Step by step: screening films with (100) faces for their electron affinity

The task is to pick, from 11 films with (100) faces, the one whose electron affinity is 3.96 eV within 0.08 eV. We work through the candidates one by one, using vdW-DF-cx in SIESTA 5.4.2. Before these calculations, the crystal structures had been relaxed with a different method, PBE. The table below lists the band gap of each candidate, taken from earlier calculations.

```json
[
  {"candidate": "ZrTiO4(100)", "crystal structure": "P-42_1m", "film": "4.8 Å", "band gap (eV)": 3.517},
  {"candidate": "HfO2(100)", "crystal structure": "P4_2/nmc", "film": "19.7 Å", "band gap (eV)": 3.806},
  {"candidate": "BaClF(100)", "crystal structure": "P4/nmm", "film": "8.9 Å", "band gap (eV)": 5.751},
  {"candidate": "Al4InSb5(100)", "crystal structure": "Imm2", "film": "4.5 Å", "band gap (eV)": 1.460},
  {"candidate": "In3AsP2(100)", "crystal structure": "I-4m2", "film": "4.3 Å", "band gap (eV)": 1.706},
  {"candidate": "In3SbAsP(100)", "crystal structure": "Imm2", "film": "8.9 Å", "band gap (eV)": 0.634},
  {"candidate": "GeSnO4(100)", "crystal structure": "Cmmm", "film": "6.5 Å", "band gap (eV)": 1.002},
  {"candidate": "Pb5Te4Se(100)", "crystal structure": "C2/m", "film": "13.2 Å", "band gap (eV)": 0.885},
  {"candidate": "AlGa2SbAs2(100)", "crystal structure": "I-4m2", "film": "8.4 Å", "band gap (eV)": 0.871},
  {"candidate": "KMgSb(100)", "crystal structure": "P4/nmm", "film": "14.5 Å", "band gap (eV)": 1.099},
  {"candidate": "SiGe(100)", "crystal structure": "Pmma", "film": "5.9 Å, H-capped", "band gap (eV)": 1.654}
]
```

A useful pattern from earlier results: among films with (100) faces, a larger band gap mostly comes with a smaller electron affinity. We will use this as a guide.

The first candidate is AlGa2SbAs2(100), and its electron affinity comes out as 3.86 eV.

The result is below the target. Following the rule of thumb, we move to a smaller band gap and choose In3SbAsP(100) (0.634 eV), which gives 4.00 eV.

We are now close enough to the target of 3.96 eV, and this crystal is the one we wanted.